The volume per atom of Ga4As3P (Amm2) should come to 23.145 Å³, within 0.020 Å³. The question is which strain along [100] under uniaxial stress achieves this. Runs with SevenNet-l3i5 in SevenNet are used to find out. Settings are fixed in advance. They are 0, +1.2, +2.4 and +3.6 %, and runs are possible at these only.

The search starts at 0 %. The result is 22.921 Å³.

The value so far is too low. It is known that stretching a crystal usually gives it more volume. The next setting is therefore +1.2 %. It gives 23.038 Å³.

A linear estimate from the last two runs points to about +2.3 %. The closest setting that can be used is +2.4 %. The result there is 23.150 Å³.

That is close enough to 23.145 Å³. No further runs are needed.